The pressure is varied until the Young's modulus of HfB2 (P6/mmm) lies within 3 GPa of 639 GPa. The Young's modulus is obtained with PBEsol in Quantum ESPRESSO 7.5. Only the settings 0, 2.5, 5 and 10 GPa are available for calculation.

A first calculation at 0 GPa gives 578 GPa. A value that is too low at the end of the range leaves only one direction open. This was the case for the first run. The next run used 2.5 GPa. The calculation gave 594 GPa.

Drawing a straight line through the last two runs gives about 9.5 GPa. At 10 GPa, the nearest available setting, the result is 640 GPa. The deviation from 639 GPa is within the tolerance. In total, the search took three runs.